At what biaxial strain in the (110) plane does the strain normal to the plane of V2GaO4 (spinel) reach 2.278 %, to within 0.200 %? Calculations with PET-MAD-S 1.6 in UPET 0.3.1 answer the question. Any answer has to come from a short list, since runs are available at -2, -1, +1 and +2 % and nowhere in between.

The first run, at +2 %, gives -2.317 %. At this point the value is too low. It is well established that a crystal that is stretched in a plane usually gets thinner across it, so -1 % is the sensible next step. It gives 1.205 %.

If the last two results are joined by a straight line, the target lies at about -1.9 %. The nearest setting available, -2 %, gives 2.397 %. That lies within the tolerance, and no further runs are needed.

The full sequence of calculations, as described above, is set out in the table below.

| strain (%) | normal strain (%) |
|---|---|
| 2 | -2.317 |
| -1 | 1.205 |
| -2 | 2.397 |